Task: find the strain along [001] under uniaxial stress at which the Fermi velocity of TiN (rock salt) reaches 7.464 ×10⁵ m/s, within 0.020 ×10⁵ m/s. Calculations use r2SCAN in Quantum ESPRESSO. All geometries come from a prior relaxation with PBEsol. The calculations cover -3, -1.5, 0, +1.5 and +3 %. No other settings are available.

The first run is at 0 %. It gives 7.683 ×10⁵ m/s. That is too high. One run does not show which way to go, so a second run is made at -3 %. It gives 7.799 ×10⁵ m/s.

The result moved away from the target. Next run is on the opposite side: +3 %. It gives 7.455 ×10⁵ m/s. The result is close enough to 7.464 ×10⁵ m/s. The search ends here, after three runs.